Which of 13 films that contain tin has a surface energy of 0.50 J/m², within 0.05 J/m²? The surface energy was calculated with PET-MAD-S 1.6 in UPET, one candidate at a time.

Earlier calculations give the following values of mean nearest-neighbour distance for the candidates.

```
candidate          crystal structure    film  mean nearest-neighbour distance (Å)
SnPb4Se5(100)                 I4/mmm   8.8 Å                               2.8427
Sn3PbO8(010)                    Cmmm   6.9 Å                               2.0264
Cu2SnS3(010)                      Cc   5.7 Å                               2.2788
LiAg2Sn(110)                 Heusler   6.9 Å                               2.7399
GeSnO4(010)                   P2_1/c   4.7 Å                               1.8604
SnP(110)                        I4mm   5.4 Å                               2.6220
SnSiO4(110)                 I4_1/amd   7.0 Å                               1.7207
Si3SnC4(11-20)                  P3m1   8.0 Å                               1.8651
CuAgSn(001)                   I4/mmm  19.2 Å                               2.7082
Cu3Sn(0001)                 P6_3/mmc   4.2 Å                               2.5672
Sc2Ni2Sn(100)                 P4/mbm   7.0 Å                               2.5637
GeSn4Te4Se(11-20)                R3m   4.3 Å                               2.8378
SnC(11-20)                      R-3m   7.1 Å                               1.8162
```

Among films that contain tin, a larger mean nearest-neighbour distance has mostly gone with a lower surface energy in earlier results, and the search uses this.

A first calculation for SnSiO4(110) yields a surface energy of 1.27 J/m².

The result lies above the target. We therefore moved to a larger mean nearest-neighbour distance and tried Cu2SnS3(010) (2.2788 Å), which gives 0.50 J/m².

That matches the target of 0.50 J/m², and the search ends with this crystal.